The minimum direct gap of LuNbP2I2 (Pm) depends on the biaxial strain in the (100) plane. The setting at which it reaches 1.855 eV, within 0.006 eV, is located here by calculations with HSE06@PBE in GPAW. These calculations start from structures that had been relaxed with PBE+D3(BJ). Only the settings 0, +1.5, +3 and +4.5 % are accessible to calculation.

At 0 %, the starting point, the result is 1.967 eV. The search began at a setting at the edge of the range, where the value proved too high. This leaves settings on a single side, of which +3 % comes next. Its result is 1.909 eV. A linear estimate from the last two results places the target near +5.8 %. The run is therefore made at +4.5 %, the closest setting available, and yields 1.855 eV. The target is reached at +4.5 %, with 1.855 eV. A total of three runs was needed.